We have 11 crystals that contain palladium to choose from. We want one with a Fermi velocity of 5.498 ×10⁵ m/s, give or take 0.300 ×10⁵ m/s. Each candidate is calculated in turn with PBE in GPAW.

Here is the volume per atom of each candidate, as found in earlier calculations.

```
candidate          volume per atom (Å³)
MnPd2Sb (Heusler)                  16.9
LiMgHgPd (F-43m)                   17.4
InFeAgPd (F-43m)                   16.7
Pd2TeSe (P-6m2)                    20.4
CuAgPd2 (Heusler)                  15.3
CuPd3 (Pmmm)                       14.6
Pd2Rh (CdI2 type)                  14.9
CoNi2Pd (I4/mmm)                   12.1
LiMg2Pd (Heusler)                  17.1
HgPd (P4/mmm)                      18.1
NiPd (R-3m)                        13.3
```

Earlier results give us a rule of thumb for crystals that contain palladium. When the volume per atom is larger, the Fermi velocity is mostly higher too. This guides which candidate we try.

1. First candidate: HgPd. Its Fermi velocity is 9.288 ×10⁵ m/s.
2. Too high. The next candidate should have a smaller volume per atom. We choose CuPd3, whose volume per atom is 14.6 Å³, and get 2.285 ×10⁵ m/s.
3. Draw a straight line through the last two results. It reaches the target near a volume per atom of 16.2 Å³. The closest remaining candidate is InFeAgPd (16.7 Å³), and it gives 4.440 ×10⁵ m/s.
4. A straight line through the last two results puts the target at a volume per atom of about 17.7 Å³. Of the crystals left, LiMgHgPd comes nearest, at 17.4 Å³. It gives 9.430 ×10⁵ m/s.
5. A linear estimate through the last two points gives a volume per atom of about 16.8 Å³. Among the remaining crystals, MnPd2Sb is nearest (16.9 Å³). We get 5.598 ×10⁵ m/s.

It meets the target within the tolerance. We have found our crystal.